16 crystals of two elements are candidates. Target minimum direct gap: 4.6 eV, within 0.2 eV. Each is calculated in turn with PBE+D4 in VASP. From earlier calculations, the candidates have the following mean nearest-neighbour distances.

```json
[
  {"candidate": "Li3N", "structure": "P6_3/mmc", "mean nearest-neighbour distance (Å)": 2.0429},
  {"candidate": "InP", "structure": "zinc blende", "mean nearest-neighbour distance (Å)": 2.5508},
  {"candidate": "AlSb", "structure": "wurtzite", "mean nearest-neighbour distance (Å)": 2.6620},
  {"candidate": "HgS", "structure": "P3_221", "mean nearest-neighbour distance (Å)": 2.4097},
  {"candidate": "GaS", "structure": "P6_3/mmc", "mean nearest-neighbour distance (Å)": 2.3360},
  {"candidate": "AlP", "structure": "zinc blende", "mean nearest-neighbour distance (Å)": 2.3600},
  {"candidate": "ZnSe", "structure": "wurtzite", "mean nearest-neighbour distance (Å)": 2.4524},
  {"candidate": "GaAs", "structure": "wurtzite", "mean nearest-neighbour distance (Å)": 2.4498},
  {"candidate": "BeS", "structure": "zinc blende", "mean nearest-neighbour distance (Å)": 2.0906},
  {"candidate": "GaP", "structure": "wurtzite", "mean nearest-neighbour distance (Å)": 2.3492},
  {"candidate": "SiC", "structure": "P6_3mc", "mean nearest-neighbour distance (Å)": 1.8821},
  {"candidate": "MgO", "structure": "rock salt", "mean nearest-neighbour distance (Å)": 2.1090},
  {"candidate": "AuBr", "structure": "P4_2/ncm", "mean nearest-neighbour distance (Å)": 2.4867},
  {"candidate": "BAs", "structure": "zinc blende", "mean nearest-neighbour distance (Å)": 2.0636},
  {"candidate": "SiC", "structure": "wurtzite", "mean nearest-neighbour distance (Å)": 1.8807},
  {"candidate": "SrF2", "structure": "fluorite", "mean nearest-neighbour distance (Å)": 2.5267}
]
```

For crystals of two elements, earlier results link a larger mean nearest-neighbour distance mostly to a smaller minimum direct gap, which guides the next choice.

The first candidate, AlSb, gives 1.0 eV. That is too low, so the next candidate has a smaller mean nearest-neighbour distance: MgO, with 2.1090 Å. It gives 4.7 eV. This is the crystal sought, found after two runs.